Let's find a crystal among 9 crystals of space group R3m that contain fluorine whose formation energy is −1.0023 eV/atom, within 0.0500 eV/atom. We run VASP 6.6.1 with rev-vdW-DF2 on one candidate at a time. The table below lists the volume per atom for each candidate, taken from earlier calculations.

```
candidate  volume per atom (Å³)
CuBiNF                     14.6
NaScH2F2                   11.8
ScInH2F2                   15.7
Ga2PF                      18.3
ScAuH2F2                   13.6
ScCuH2F2                   12.3
KScH2F2                    13.7
NiBrF                      16.9
TlSbPF                     23.5
```

To choose the next candidate, we lean on earlier results for crystals of space group R3m that contain fluorine, which show that those with a larger volume per atom mostly have a higher formation energy. The first candidate is TlSbPF, which gives −0.7887 eV/atom. Too high. Ga2PF, whose volume per atom is 18.3 Å³, is smaller in volume per atom and gives −0.9984 eV/atom. This is the one, so we stop the search here.